# Setting the biaxial strain in the (100) plane for a given mean nearest-neighbour distance of GaPb2SbO6 (P4/mmm)

The mean nearest-neighbour distance of GaPb2SbO6 (P4/mmm) is to be brought to 2.1265 Å, within 0.0020 Å, by choice of the biaxial strain in the (100) plane. Runs at several settings are calculated with PBE in VASP. Runs may be carried out at -2, -1, 0, +1 and +2 %, and at no other settings.

At -1 %, a value of 2.1213 Å is found in the first run.
It is known that stretching a crystal usually moves its atoms apart. With the current value too low, the search was therefore moved to +1 %, which gave 2.1361 Å.
The linear estimate from the last two runs is about -0.3 %. At 0 %, the closest setting available, 2.1332 Å is obtained.
The search ends without a setting inside the tolerance. Of the two neighbouring settings -1 % and 0 %, whose results enclose the target of 2.1265 Å, the closer one is -1 %, at 2.1213 Å. Linear interpolation between them places 2.1265 Å at about -0.6 %.

The runs described in this section are listed below in chronological order.

<table>
<tr><th>strain (%)</th><th>mean nearest-neighbour distance (Å)</th></tr>
<tr><td>-1</td><td>2.1213</td></tr>
<tr><td>1</td><td>2.1361</td></tr>
<tr><td>0</td><td>2.1332</td></tr>
</table>